The question is which biaxial strain in the (0001) plane brings the maximum zone-centre phonon frequency without LO shift of AlInO3 (R3c) to 631.8 cm⁻¹, within 1.0 cm⁻¹. Calculations with SevenNet-0 in SevenNet answer it. Runs are available only at 0, +0.75, +1.5 and +2.25 %.

At 0 % the result is 649.2 cm⁻¹. Run one sat at the edge of the available settings and came out too high. With one side left to search, +1.5 % is next. Result: 632.0 cm⁻¹. The target is 631.8 cm⁻¹, and this result is within tolerance. The search ends after two runs.